## Search for a specified band gap among crystals of space group P3m1 that contain sulfur

Calculations with revPBE in FLEUR MaX-R8.1 are used to search 13 crystals of space group P3m1 that contain sulfur for a band gap of 1.222 eV, within 0.050 eV. One candidate is calculated at a time. All crystal structures had been relaxed with PBE before the present calculations were made.

The table below lists the known mean atomic mass for each candidate.

| candidate | mean atomic mass (u) |
|---|---|
| ZnPbSeS | 95.9 |
| CdZnS2 | 60.5 |
| Hg4TeSeS2 | 134.1 |
| Ge3TeSeS | 76.1 |
| CdHgS2 | 94.3 |
| Zn3HgSe2S2 | 77.3 |
| Cd2HgSeS2 | 94.8 |
| Zn2CdHgS4 | 71.5 |
| CdPbS2 | 95.9 |
| MgZn3Se2S2 | 55.3 |
| Ca2CdHgS4 | 65.2 |
| ZnHgSeS | 94.3 |
| ZnSnSeS | 73.8 |

The selection relies on a trend seen in earlier results for crystals of space group P3m1 that contain sulfur: those with a higher mean atomic mass mostly have a smaller band gap.

The search begins with Ge3TeSeS. Its band gap is calculated as 0.449 eV. Since the result falls short of the target, the next candidate should have a lower mean atomic mass. This is MgZn3Se2S2 (55.3 u), which gives 1.580 eV. A straight line through the last two results puts the target at a mean atomic mass of about 61.9 u. Of the remaining candidates, CdZnS2 comes nearest (60.5 u), and it gives 1.447 eV. From a straight line through the previous two results, the target should lie at a mean atomic mass of about 69.3 u. The nearest remaining crystal, Zn2CdHgS4 at 71.5 u, gives 0.796 eV. The linear estimate based on the last two results corresponds to a mean atomic mass of approximately 64.3 u. The next candidate is therefore Ca2CdHgS4, with 65.2 u, which gives 0.974 eV. Outcome: the target of 1.222 eV was not reached. Taken together with the guiding rule, the results so far place the wanted mean atomic mass between 60.5 u and 65.2 u. No candidate not yet tried has a value in that interval, and the search has accordingly been stopped. The closest value obtained was 1.447 eV, for CdZnS2.